# Searching crystals that contain germanium for a target effective electron mass

Search among 16 crystals that contain germanium for an effective electron mass of 0.22 mₑ within 0.02 mₑ, calculating one candidate at a time with PBEsol in VASP. From earlier calculations, the candidates have the following minimum direct gaps.

| candidate | minimum direct gap (eV) |
|---|---|
| Mg4SiGeO8 (F-43m) | 3.9 |
| Si3GeO8 (Fmm2) | 4.8 |
| ScGeSe2I (I-4m2) | 0.9 |
| LaYSiGeO7 (P1) | 4.3 |
| Mg3Si2GeN6 (P31m) | 0.9 |
| ZrSi2Ge3N8 (C2) | 1.8 |
| SrGe2O5 (P-1) | 2.5 |
| Ge2SnN4 (R3m) | 1.0 |
| Li2MgGeO4 (C2/m) | 3.5 |
| HfSi2GeO8 (I-4m2) | 1.6 |
| HfGeO3 (P4mm) | 2.4 |
| ZrGe3O8 (C2/m) | 1.9 |
| HfGe5N8 (I-4) | 1.5 |
| Ga2CdGeN4 (I-4) | 0.9 |
| TaInGe2O6 (P4/mmm) | 1.6 |
| Si3GeO8 (P2/m) | 3.8 |

In earlier results for crystals that contain germanium, the effective electron mass is mostly larger when the minimum direct gap is larger. This is used to pick candidates.

Ga2CdGeN4 first: 0.12 mₑ.

The value lies below the target, and a candidate with a larger minimum direct gap is taken: ZrGe3O8 (1.9 eV), which gives 0.31 mₑ.

The last two results, joined by a straight line, reach the target at a minimum direct gap of approximately 1.4 eV. The next candidate is therefore HfGe5N8 (1.5 eV), giving 0.22 mₑ.

It is within tolerance, so this is the crystal sought.